**Pressure and the minimum direct gap of AgPN2 (I-42d)**

This section determines the pressure at which AgPN2 (I-42d) has a minimum direct gap of 3.043 eV, within 0.020 eV, using LDA in CP2K 2026.2. Only the following settings are available for the runs: 0, 4, 8, 12 and 16 GPa.

A first run at 0 GPa results in 2.804 eV. Because the opening run already used the outermost setting and came out too low, the search could move in one direction only. The next run used 4 GPa, with the result 2.888 eV.

From a linear estimate through the last two runs, the target lies at about 11.4 GPa. The closest setting, 12 GPa, gives 3.037 eV. That is close enough to 3.043 eV, so the search stops after three runs.

The table below gives every run in the order of execution.

```
pressure (GPa),minimum direct gap (eV)
0,2.804
4,2.888
12,3.037
```